### Adjusting the pressure to set the density of SiGe2Pb3 (P3m1)

The question here is at which pressure the density of SiGe2Pb3 (P3m1) reaches 6.83 g/cm³, within 0.01 g/cm³. We answer it with PBE calculations in Quantum ESPRESSO 7.5. Only the settings 0, 0.5, 1 and 1.5 GPa can be computed, and the search is restricted to these values.

At 1.5 GPa, the first calculation gives 7.00 g/cm³. The result so far is too high, and pressure raises the density. On that basis the search continues with 1 GPa, which returns 6.92 g/cm³. The last two points, joined by a straight line, suggest about 0.44 GPa. We take the nearest available setting, 0.5 GPa, which gives 6.83 g/cm³. This meets the target of 6.83 g/cm³ within the tolerance, so no further runs are needed.